For K2HgO2 (I4/mmm), I determine with PBEsol calculations in VASP 6.6.1 the strain along [110] under uniaxial stress at which the uniaxial stress comes to 0.414 GPa within 0.050 GPa. The settings available to me were -1, -0.5, +0.5 and +1 %, and I have no results in between.

A first calculation at −1 % results in −0.490 GPa. At this point my result was too low. It is known that more stretching needs more tensile stress, so the next setting I chose was −0.5 %, and it yielded −0.239 GPa. From a linear estimate based on the last two runs, I expect the target near +0.80 %. I run the closest available setting, +1 %, and obtain 0.440 GPa. This matches the target of 0.414 GPa within the tolerance, so I stopped the search after three runs.

Below, the runs appear in the order of their execution.

```json
[
  {"strain (%)": -1, "uniaxial stress (GPa)": -0.490},
  {"strain (%)": -0.5, "uniaxial stress (GPa)": -0.239},
  {"strain (%)": 1, "uniaxial stress (GPa)": 0.440}
]
```